For BAs (wurtzite), I searched for the biaxial strain in the (0001) plane that gives a mean nearest-neighbour distance of 2.00 Å within 0.01 Å, using calculations with GFN1-xTB in tblite. I could only run the calculations at -2.4, -1.2, 0, +1.2 and +2.4 %.

I started at -1.2 % and got 2.02 Å. Because stretching a crystal usually moves its atoms apart, and my value was too high, I tried -2.4 % next and obtained 2.00 Å. That is close enough to the target of 2.00 Å, and the search ended after two runs.